The task was to determine at which biaxial strain in the (001) plane CsSnBr3 (cubic perovskite) has a band gap of 0.31 eV to within 0.01 eV. I answered it with PBEsol runs in VASP. Calculations can be carried out at 0, +0.8, +1.6 and +2.4 % and at no other setting.

I began with a run at 0 %, which gave 0.26 eV. Because the first result was too low at the extreme setting, only one side of the range is left to search. I took +1.6 % next and obtained 0.35 eV.

From a straight line through the last two runs I expected the target near +0.89 %. The run at +0.8 %, the nearest setting, gave 0.31 eV. The result lies within the tolerance of the target, so no further runs are needed.